### Shear strain between [110] and [001] and the band gap of ZnS (zinc blende)

Using the unnamed code with PBEsol, runs for ZnS (zinc blende) at different values of shear strain between [110] and [001] are made until the band gap comes within 0.02 eV of 1.99 eV. Available settings for the runs: 0, +2.25, +4.5 and +6.75 %, and no others.

The search starts at 0 %, which gives 2.09 eV. With the starting run at the edge of the range and its value too high, all remaining candidates lie on one side. Result for +4.5 %: 1.94 eV.

A straight line through the last two runs reaches the target near +3.0 %. The nearest available setting is +2.25 %, which gives 2.02 eV. Closing this search with no hit. Best result is 2.02 eV from +2.25 %. The target, 1.99 eV, falls between the results for the adjacent settings +2.25 % and +4.5 %, and a straight line between them would reach it near +3.1 %.